From 15 crystals that contain aluminium, find one with a transverse speed of sound of 3.61 km/s, to within 0.10 km/s. Candidates are calculated singly with SevenNet-l3i5 in SevenNet. Earlier calculations give the following values of mean nearest-neighbour distance for the candidates.

```
candidate      structure  mean nearest-neighbour distance (Å)
Al5InSb2As4         C222                                 2.56
Sc3AlN4               Pm                                 2.04
TiTaAl5Co         P4/mmm                                 2.71
VAlGe               Fdd2                                 2.62
AlW4S8             F-43m                                 2.35
TiAlAs2            P-4m2                                 2.50
YAlIn2O6              R3                                 2.03
LaYAl2O6           Fm-3m                                 2.04
Sc3AlO6               R3                                 1.99
AlGa5PN5              Cm                                 1.98
AlB2P3              Imm2                                 2.03
AlRuBi2O6            R-3                                 2.04
AlGa2In5Sb5P3         Pm                                 2.60
LuScAlBiO6            R3                                 2.04
Al4As3P             Pmm2                                 2.43
```

Earlier results for crystals that contain aluminium show that those with a larger mean nearest-neighbour distance mostly have a lower transverse speed of sound. This guides the choice of the next candidate.

1. The search begins with TiTaAl5Co, which gives 2.16 km/s.
2. That is too low, so a crystal with a smaller mean nearest-neighbour distance comes next: AlW4S8, with a mean nearest-neighbour distance of 2.35 Å. It gives 2.11 km/s.
3. With AlW4S8, the result moved away from the target, which the rule of thumb did not predict. Mean nearest-neighbour distance is not everything, and the search continues. To bring the value up, AlGa5PN5 is taken next, since its mean nearest-neighbour distance is smaller (1.98 Å). The result is 3.60 km/s.

Here the crystal meets the target of 3.61 km/s, and no further candidates need checking.